# Crystals of space group R3m: selecting by mean nearest-neighbour distance

We search 11 crystals of space group R3m for a mean nearest-neighbour distance of 2.95 Å, within 0.02 Å. The calculations use PET-OMAD-S in UPET. One candidate is done at a time.

The table gives the mean atomic mass, known for all candidates.

| candidate | mean atomic mass (u) |
|---|---|
| GaIn4As5 | 90 |
| Li4Ag2PbBi | 82 |
| Zn5Te3Se2 | 87 |
| In5Sb4P | 109 |
| Al4SbP3 | 40 |
| NbAg3TeS3 | 80 |
| GeSn3Te4 | 117 |
| MgReAs2 | 90 |
| ZnGaPS | 50 |
| Si5Ge2Sn3 | 64 |
| InBPN | 43 |

Earlier results for crystals of space group R3m show a trend. Those with a higher mean atomic mass mostly have a larger mean nearest-neighbour distance. This guides the choice.

The search begins with ZnGaPS, whose mean nearest-neighbour distance is 2.33 Å. The value falls short. The choice moves to a higher mean atomic mass: In5Sb4P, at 109 u. It gives 2.73 Å. Since the result is too low, the next candidate has a higher mean atomic mass. This is GeSn3Te4, with 117 u. Its result: 2.96 Å. GeSn3Te4 gives 2.96 Å. This meets the target of 2.95 Å. The search took three runs.